We want to find the biaxial strain in the (001) plane at which CsCu2Cl3 (Cmcm) has a mean nearest-neighbour distance of 2.5077 Å, with a tolerance of 0.0004 Å. To do this, we run r2SCAN calculations in VASP at several settings. The calculations can only be run at the following settings: -0.8, 0, +0.8 and +1.6 %.

At 0 %, the starting point, the calculation yields 2.5089 Å.

The result so far is too high. Since stretching a crystal usually moves its atoms apart, the next setting should lie on the side that corrects this, so we ran -0.8 %, which gave 2.5067 Å.

The search ends without a setting that meets the target. The target of 2.5077 Å lies between the results for -0.8 % and 0 %, which are neighbouring settings, but neither result is within the tolerance. The closer of the two is -0.8 %, with 2.5067 Å. A straight line between the two results reaches the target at about -0.44 %.